This section searches 13 crystals of space group P-6m2 for a formation energy of -2.450 eV/atom, with a tolerance of 0.100 eV/atom. We compute the formation energy of one candidate after another with r2SCAN in VASP 6.6.1. Previous calculations provide the mean nearest-neighbour distance of all candidates, and the following table summarizes them.

```json
[
  {"candidate": "VWN2", "mean nearest-neighbour distance (Å)": 2.12},
  {"candidate": "Al2InCuO4", "mean nearest-neighbour distance (Å)": 1.94},
  {"candidate": "Ta2NbN3", "mean nearest-neighbour distance (Å)": 2.23},
  {"candidate": "InAgPb2", "mean nearest-neighbour distance (Å)": 2.92},
  {"candidate": "Cu2AgSn", "mean nearest-neighbour distance (Å)": 2.54},
  {"candidate": "Y5GaN6", "mean nearest-neighbour distance (Å)": 2.25},
  {"candidate": "Sc2BeP2S", "mean nearest-neighbour distance (Å)": 2.31},
  {"candidate": "In2CdSnO6", "mean nearest-neighbour distance (Å)": 2.08},
  {"candidate": "Na4SrCO", "mean nearest-neighbour distance (Å)": 2.40},
  {"candidate": "Co6WMo", "mean nearest-neighbour distance (Å)": 2.48},
  {"candidate": "MgMn6Ge3Sn3", "mean nearest-neighbour distance (Å)": 2.65},
  {"candidate": "LaLuO3", "mean nearest-neighbour distance (Å)": 2.30},
  {"candidate": "W2Mo3N5", "mean nearest-neighbour distance (Å)": 2.17}
]
```

Earlier results for crystals of space group P-6m2 show that those with a larger mean nearest-neighbour distance mostly have a higher formation energy. This guides the choice of candidates.

1. We begin with Ta2NbN3, which gives -1.363 eV/atom.
2. Too high a value calls for a smaller mean nearest-neighbour distance. With 1.94 Å, Al2InCuO4 fits, and its calculation yields -2.383 eV/atom.

Here the result agrees with the target of -2.450 eV/atom, which identifies this crystal as the one sought.